Calculations with rigid-ion Morse in LAMMPS determine the biaxial strain in the (001) plane at which the strain normal to the plane of MgO (rock salt) comes to 1.970 %, within 0.200 %. Settings other than -2.4, -1.2, +1.2 and +2.4 % are not available.

The search begins at −1.2 %, giving 0.891 %.

The current value is too low. It is known that a crystal that is stretched in a plane usually gets thinner across it, so the search moves to −2.4 % and obtains 1.856 %.

This meets the target within the tolerance, and no further runs are needed.